We search 16 crystals of three elements for a Debye temperature of 509.6 K within 20.0 K, calculating each candidate separately with PET-MAD-S 1.6 in UPET. Each candidate already has a mean nearest-neighbour distance from earlier calculations. The table collects these values.

| candidate | structure | mean nearest-neighbour distance (Å) |
|---|---|---|
| VMo2N3 | R32 | 2.1322 |
| ScZn3B | Pm-3m | 2.2578 |
| Li2BrCl | P4/mmm | 2.6488 |
| BaPtSn | P2_13 | 2.8216 |
| Al2InSb3 | P3m1 | 2.6946 |
| Mg6AlSn | P-6m2 | 3.0872 |
| ZrW3O8 | P1 | 2.0152 |
| Ta3NbC2 | P3m1 | 2.1923 |
| WMoSi4 | Cmmm | 2.5784 |
| HfMo2N3 | Cm | 2.1739 |
| TiAl6W | C2/m | 2.6794 |
| BaSrF4 | R-3m | 2.5392 |
| Cu3AsS4 | I-42m | 2.2722 |
| TlCuTe2 | I-42d | 2.6588 |
| MgCuAg | Imma | 2.6843 |
| HfRu2N3 | P-3m1 | 2.1572 |

For crystals of three elements, earlier results link a larger mean nearest-neighbour distance to a lower Debye temperature in most cases, and the choice of the next candidate follows this trend.

The search begins with Mg6AlSn, which gives 321.0 K.

Too low, so we choose Al2InSb3, whose mean nearest-neighbour distance is smaller at 2.6946 Å. Its result is 235.9 K.

The result for Al2InSb3 moves away from the target, against the rule of thumb, so the mean nearest-neighbour distance is not all that counts. To raise the value, the next candidate is Ta3NbC2, with a smaller mean nearest-neighbour distance of 2.1923 Å. It gives 394.8 K.

The result falls short of the target. We pick ZrW3O8, with a smaller mean nearest-neighbour distance of 2.0152 Å, and obtain 504.8 K.

This crystal reaches the target of 509.6 K within the tolerance, and the search stops.